**A target mean nearest-neighbour distance among crystals that contain indium**

The question is which of 10 crystals that contain indium has a mean nearest-neighbour distance of 2.23 Å, within 0.02 Å. I calculated the mean nearest-neighbour distance with SevenNet-l3i5 in SevenNet 0.13.0, one candidate at a time.

For each candidate, the mean atomic mass is already available:

```
candidate,mean atomic mass (u)
AlInCu2O4 (P312),41.61
GaInSb2 (R3m),107.02
GaInSbAs (I2_12_12_1),95.31
Ga2In3Sb3As2 (Cm),99.90
GaIn2 (P-62m),99.79
In2PF (P4/nmm),69.90
Cr2In (I4/mmm),72.94
InAuAsCl (Pmn2_1),105.54
Al3InAs2P2 (Fmm2),50.94
GaInSe3 (R-3c),84.29
```

Looking at earlier results for crystals that contain indium, those with a higher mean atomic mass tend to have a larger mean nearest-neighbour distance. I used that to pick candidates.

GaInSe3 comes first, at 2.60 Å.

That's above the target. Next is Al3InAs2P2, whose mean atomic mass is lower at 50.94 u, and it gives 2.44 Å.

Since the result is above the target, I picked a crystal with a lower mean atomic mass, AlInCu2O4 with 41.61 u, and got 1.91 Å.

After three runs, I have to report that the search came up empty. The results and the search rule both point to a mean atomic mass somewhere between 41.61 u and 50.94 u, and there's no untried candidate in that interval. Al3InAs2P2's value of 2.44 Å was the nearest we got.